Using VASP and MN15-L, the density of states near the Fermi level of 8 crystals that contain titanium is calculated candidate by candidate until one reaches 0.38 states/eV per atom within 0.03 states/eV per atom. Before these calculations, all structures were relaxed with a different method, r2SCAN.

Already available for each candidate is its mean atomic mass, as listed here.

| candidate | mean atomic mass (u) |
|---|---|
| TiHg (P4/nmm) | 124.2 |
| TiPd (P4/nmm) | 77.1 |
| TiO (P-62m) | 31.9 |
| TiPt (P4/nmm) | 121.5 |
| TiAu (P4/nmm) | 122.4 |
| Ti2N (I4_1/amd) | 36.6 |
| TiPd (Pmma) | 77.1 |
| TiMo2SiC4 (P3m1) | 39.5 |

For crystals that contain titanium, a higher mean atomic mass mostly goes with a higher density of states near the Fermi level, as earlier results show. We use this to choose.

The first candidate is TiAu, whose density of states near the Fermi level comes out as 0.50 states/eV per atom. Too high, then. Next is TiPt, whose mean atomic mass of 121.5 u is lower, and it yields 1.02 states/eV per atom. Against the rule of thumb, the result for TiPt moved away from the target, so mean atomic mass is not all that counts. The search continues. To bring the value down, Ti2N is calculated (mean atomic mass 36.6 u, lower): 0.37 states/eV per atom. With this crystal the search ends after three runs.